Finding the biaxial strain in the (001) plane that gave AlGaO3 (C2/m) a set band gap

Aim of this series: the biaxial strain in the (001) plane giving AlGaO3 (C2/m) a band gap of 3.442 eV within 0.010 eV, found from runs with AM05 in SIESTA. Before these runs, the structures had been relaxed using PBEsol. The runs were limited to -3, -2, -1 and 0 %. No other settings were possible.

First run at 0 %: 3.247 eV. The result of the first run, made at an end of the range of settings, was too low. That left only the settings on one side. -2 % was tried next and gave 3.436 eV. This result was close enough to the target of 3.442 eV, within the tolerance, and the search was finished.